The study searches 14 films with (11-20) faces for one with an electron affinity of 4.1 eV, within 0.1 eV. We compute the electron affinity for one candidate after another, using HSEsol in VASP 6.6.1. The structures come from a prior relaxation with PBE.

The table below lists the band gap of every candidate from earlier calculations.

| candidate | crystal structure | film | band gap (eV) |
|---|---|---|---|
| AlIn2As2P(11-20) | P3m1 | 8.4 Å | 1.86 |
| GaAlAs2(11-20) | R3m | 4.1 Å | 2.42 |
| Sc2AlInN4(11-20) | P3m1 | 5.2 Å | 2.16 |
| AlGaPN(11-20) | R3m | 5.3 Å | 1.56 |
| Al5As4P(11-20) | R3m | 8.0 Å | 1.84 |
| Al3As2P(11-20) | P3m1 | 4.0 Å | 2.76 |
| Si2Ge(11-20) | P3m1 | 5.9 Å, H-capped | 2.14 |
| Ga4BiSbP2(11-20) | – | 8 Å, Bi at the surface | 1.51 |
| In2AsP(11-20) | R3m | 8.6 Å | 1.60 |
| InSb(11-20) | wurtzite | 4.7 Å | 1.96 |
| PbSnS2(11-20) | R-3m | 4.2 Å | 2.08 |
| In3SbAsP(11-20) | P3m1 | 6.6 Å | 1.03 |
| InN(11-20) | wurtzite | 9.0 Å | 1.09 |
| YScO3(11-20) | P3m1 | 7.1 Å | 4.19 |

Earlier work on films with (11-20) faces shows the electron affinity mostly falling as the band gap rises, so candidates with a larger band gap are expected to have a smaller electron affinity.

For Sc2AlInN4(11-20), the first candidate, we obtain an electron affinity of 3.0 eV. The result falls short of the target. We therefore pick InN(11-20), whose band gap is smaller at 1.09 eV, and obtain 4.9 eV. A linear estimate from the last two results suggests a band gap of about 1.54 eV. Among those left, AlGaPN(11-20) is nearest, at 1.56 eV. Its result is 4.4 eV. From a linear estimate, the target lies at a band gap of about 1.84 eV. Among the candidates left, Al5As4P(11-20) is closest with 1.84 eV, giving 4.1 eV. That matches the target of 4.1 eV, and the search stops after four runs.